### Finding the biaxial strain in the (001) plane that gives LaIrGe3 (I4mm) a chosen mean nearest-neighbour distance

For LaIrGe3 (I4mm), we want the biaxial strain in the (001) plane that gives a mean nearest-neighbour distance of 2.613 Å within 0.001 Å. Calculations with MACE-MPA-0 in MACE 0.3.16 settle this. Only the settings -1, 0, +1 and +2 % are available for runs.

At 0 %, the first result is 2.601 Å. The value so far is too low. Since stretching a crystal usually moves its atoms apart, the next run uses +2 %, which gives 2.621 Å. A linear estimate from the last two runs puts the target near +1.2 %. We run at +1 %, the closest setting available, and get 2.613 Å. This is within the tolerance, so the search ends here.